### A hunt through crystals of three elements for a given minimum direct gap

The search covers 10 crystals of three elements. The goal is a minimum direct gap of 2.118 eV, within 0.100 eV. One by one, candidates get an optB86b-vdW calculation in VASP 6.6.1. Before these calculations, the structures had been relaxed with PBE.

For each candidate, the table shows its known mean atomic mass.

```
candidate        mean atomic mass (u)
TiSi3O8 (P-4)                    21.7
RuTeSe (Pmn2_1)                 102.5
InAlN2 (Pmc2_1)                  42.5
KYF4 (R-3m)                      34.0
ScAlN2 (R-3m)                    25.0
InAlN2 (I-42d)                   42.5
Zn3TeS2 (P3m1)                   64.6
Si3Ge3N8 (Imm2)                  29.6
YAlO3 (R32)                      32.8
Sc3InO6 (R-3)                    34.6
```

The choice follows a trend seen in earlier results for crystals of three elements. In these crystals, the minimum direct gap mostly falls as the mean atomic mass rises. A higher mean atomic mass usually means a smaller minimum direct gap. The search begins with Zn3TeS2. The calculation gives 0.171 eV. The result is below the target. We turn to a crystal with a lower mean atomic mass: InAlN2 (Pmc2_1), at 42.5 u. Its result is 1.274 eV. A linear estimate puts the ideal mean atomic mass at about 25.6 u. Among those left, ScAlN2 is nearest with 25.0 u. It gives 2.580 eV. That is too high. So the next crystal should have a higher mean atomic mass. We pick Si3Ge3N8, with 29.6 u. It gives 2.073 eV. This is the crystal the search was looking for.